Search for a target volume per atom among crystals that contain manganese

The search seeks, among 8 crystals that contain manganese, one with a volume per atom of 14.37 Å³ to within 0.08 Å³, calculating each candidate in turn with PBE in the unnamed plane-wave code. Known values of mean atomic mass for the candidates are as follows.

```
candidate	structure	mean atomic mass (u)
TiMnP2	P-3m1	41
Mn2Rh2Bi3Sb	Pm	133
MnFeB8	P2/m	20
Mn3Ga2InNi6	P-3m1	64
Mn3Ni3SbP2	P-6	58
Mn2PdPt	Pmmm	103
Mn6SnBi	P-6m2	82
MnFe2Pd7Pt2	Pmm2	108
```

Candidates are selected according to a trend among crystals that contain manganese: earlier results show that a higher mean atomic mass mostly goes with a larger volume per atom.

For Mn3Ni3SbP2, the first candidate, the volume per atom comes out as 12.74 Å³. To raise the result, Mn3Ga2InNi6, with a higher mean atomic mass of 64 u, is calculated next: 12.79 Å³. Too low, so the search turns to a higher mean atomic mass, choosing Mn2PdPt (103 u), which gives 14.70 Å³. Too high, so the search turns to a lower mean atomic mass, choosing Mn6SnBi (82 u), which gives 14.38 Å³. This crystal meets the criterion, and the search concludes after four runs.